# Finding the wanted elastic constant C11 among crystals that contain gallium

Which of 12 crystals that contain gallium has an elastic constant C11 of 316.4 GPa, within 10.0 GPa? We calculate the elastic constant C11 for one candidate at a time with PBE in the unnamed code.

For each candidate the formation energy is already known from previous calculations, as shown below.

```
candidate	structure	formation energy (eV/atom)
Sc4GaN5	R-3m	-1.4991
Al3GaIn2Sb6	P3m1	-0.1253
GaInS3	P6_3/mmc	-0.4796
LaSc2GaO6	R3	-3.0263
Ga3InO6	R3	-1.7050
Ga2HgS4	P-42m	-0.5399
Y2Ga5In	I4/mmm	-0.4935
GaIn3O6	R-3	-1.5668
LaGaIn2O6	R3	-2.0270
Ga3As2P	I-4m2	-0.3685
AlGa2AsP2	P3m1	-0.4636
Al2Ga3InN6	P-4m2	-0.6150
```

The search is guided by earlier results for crystals that contain gallium: where the formation energy is higher, the elastic constant C11 is mostly lower.

First we calculate Ga3As2P: the elastic constant C11 is 132.1 GPa. We need a higher value and therefore a lower formation energy. The next candidate, Ga3InO6 (−1.7050 eV/atom), yields 318.6 GPa. This crystal is the one that was looked for, and the search ends.